# Selecting from crystals of space group Pmm2 that contain oxygen by minimum direct gap

The question here is which of 8 crystals of space group Pmm2 that contain oxygen has a minimum direct gap of 3.1 eV, within 0.1 eV. The minimum direct gap is calculated for one candidate at a time with WC in SIESTA. The structures used here were relaxed beforehand with PBE, a separate method from the one used for the properties. The table below gives the mean atomic mass of each candidate, which is available before the search begins.

\begin{tabular}{lr}
\hline
candidate & mean atomic mass (u) \\
\hline
Zr3SiO8 & 36 \\
Zr3TiO8 & 37 \\
ScNbPb2O6 & 65 \\
Li2TaNbO6 & 38 \\
K2TaNbO6 & 45 \\
Na2TaNbO6 & 42 \\
AuSn2BiO6 & 74 \\
Ca2TiSnO6 & 34 \\
\hline
\end{tabular}

Earlier results for crystals of space group Pmm2 that contain oxygen indicate that a higher mean atomic mass mostly goes with a smaller minimum direct gap, and the workflow uses this to choose among the candidates.

1. For K2TaNbO6, the first crystal calculated, the minimum direct gap is 2.0 eV.
2. Since the result lies below the target, a crystal with a lower mean atomic mass is taken next: Ca2TiSnO6, at 34 u, which gives 3.0 eV.

The result matches the target of 3.1 eV within the tolerance, so the search stops with this crystal.